Among 14 crystals of three elements, one with a mean nearest-neighbour distance of 1.960 Å, within 0.040 Å, is sought. Calculations use PBE in VASP, one candidate per run. Candidates and their mean atomic mass, known beforehand:

| candidate | structure | mean atomic mass (u) |
|---|---|---|
| KAuTe5 | Ibam | 124.9 |
| Y2Zr3Al3 | Amm2 | 66.6 |
| Pb2TeSe | P-4m2 | 155.2 |
| Ba3In2Sb4 | C2/m | 125.4 |
| SrAl2S4 | Cccm | 38.5 |
| TaReSi4 | C2/m | 79.9 |
| PdPt3Sb8 | R-3 | 138.8 |
| AlGaO3 | P6_3/mmc | 28.9 |
| Cr2CN | P-3m1 | 32.5 |
| NaAg4Br5 | C2/m | 85.4 |
| Si2GeSn | R3m | 61.9 |
| CaRuO3 | I4/mcm | 37.8 |
| CdRh2O4 | spinel | 54.6 |
| InB3P4 | P-43m | 33.9 |

In earlier results for crystals of three elements, the mean atomic mass and the mean nearest-neighbour distance mostly rise together. A candidate with a higher mean atomic mass is therefore expected to have a larger mean nearest-neighbour distance.

1. Candidate one, Pb2TeSe, yields 3.037 Å.
2. The value is too high. SrAl2S4, whose mean atomic mass is lower at 38.5 u, gives 2.391 Å.
3. To bring the value down, AlGaO3 (mean atomic mass 28.9 u, so lower) is tried: 1.940 Å.

With this result inside the tolerance, this crystal is the answer. The search ends.